We seek, among 13 crystals of space group Pmm2, a crystal whose Young's modulus equals 110 GPa to within 20 GPa. Each candidate is computed in turn with PET-MAD-S 1.6 in UPET. As a starting point, the table below gives the mean nearest-neighbour distance of each candidate from earlier calculations.

| candidate | mean nearest-neighbour distance (Å) |
|---|---|
| Si3GeSnC3 | 2.0113 |
| Mg3CdTeSeS2 | 2.5379 |
| AlGa3BiSb3 | 2.6736 |
| AlGaAsN | 2.0955 |
| MgPbTeSe | 2.7947 |
| HfTiTa2N4 | 2.1826 |
| TiWGe2 | 2.6568 |
| InAg6Bi | 2.9428 |
| TiWN2 | 2.1491 |
| AlCuSeS | 2.3102 |
| In2CuAg5 | 2.8693 |
| BaNaLi4Si2 | 2.7682 |
| Ti3MoSi3Ge | 2.5612 |

Within crystals of space group Pmm2, previous results link a larger mean nearest-neighbour distance mostly to a lower Young's modulus. The next candidate is chosen with this in mind. Starting with MgPbTeSe yields 44 GPa. Next is TiWGe2, whose mean nearest-neighbour distance of 2.6568 Å is smaller. Its result is 164 GPa. From a straight line through the two latest points, the target lies near a mean nearest-neighbour distance of 2.7189 Å. We calculate AlGa3BiSb3, at 2.6736 Å, and obtain 69 GPa. The search concluded without a match. Based on the results obtained and the rule guiding the selection, the desired crystal should have a mean nearest-neighbour distance between 2.6568 Å and 2.6736 Å, yet none of the remaining untried candidates falls within this range. The closest computed value, 69 GPa, was found for AlGa3BiSb3.